One candidate at a time, PBEsol calculations in GPAW 26.7.0 give the volume per atom of 12 crystals that contain fluorine, until one reaches 11.884 Å³ within 0.400 Å³. Below, the mean atomic mass is listed for each candidate. These values are already known.

| candidate | structure | mean atomic mass (u) |
|---|---|---|
| SnF2 | P2_12_12_1 | 52.2 |
| CaCdF4 | Cmmm | 38.1 |
| Mn3PtF8 | P-42m | 42.7 |
| RbKHg2F6 | P4/mmm | 64.0 |
| Sc2BiF9 | Cmmm | 39.2 |
| LiScF4 | R-3m | 21.3 |
| In2AsF | P4/nmm | 80.9 |
| CsPbF3 | cubic perovskite | 79.4 |
| KF | rock salt | 29.0 |
| KNaNiF4 | I4mm | 28.1 |
| Nb2O2F3 | C2/c | 39.3 |
| CrAlF5 | Immm | 24.9 |

Previous work on crystals that contain fluorine shows that their mean atomic masses and volumes per atom mostly increase together, which guides the selection. We begin with Nb2O2F3. Its volume per atom comes out as 12.576 Å³. Too high. The next candidate should have a lower mean atomic mass, so we take CaCdF4 (38.1 u). Its result is 15.445 Å³. The result for CaCdF4 moved away from the target, against the rule of thumb. So the mean atomic mass is not all that counts, and the search continues. To lower the result, we choose CrAlF5, whose mean atomic mass of 24.9 u is lower. The calculation gives 12.011 Å³. This result lies within the tolerance, which identifies the crystal being searched for.